The aim is to find the biaxial strain in the (0001) plane at which the mean nearest-neighbour distance of ScAl2N3 (P3m1) reaches 1.9201 Å, within 0.0006 Å. This is determined from PBEsol calculations in VASP. Only the following settings can be computed: -1, 0, +1 and +2 %.

Starting at 0 %, the result is 1.9248 Å. The last result is too high. Given that stretching a crystal usually moves its atoms apart, the search moves to -1 %. This setting yields 1.9204 Å. This is within the tolerance, and the search ends here.